This search looks for the pressure that brings the lattice parameter a of InCuO2 (R-3m) to 3.2148 Å, to within 0.0050 Å, using PBEsol in VASP. Because runs can only be performed at 0, 3, 6 and 9 GPa, the question comes down to choosing among these settings.

To begin with, a run at 0 GPa gives 3.3104 Å. So far the result is too high. Physics offers a guide here: pressure usually shortens the lattice parameters. Following that hint, the next run uses 6 GPa and yields 3.2437 Å. A straight line through the last two runs reaches the target at about 8.6 GPa. The nearest available setting is 9 GPa, which gives 3.2142 Å. This result is close enough to the target of 3.2148 Å, and the search stops.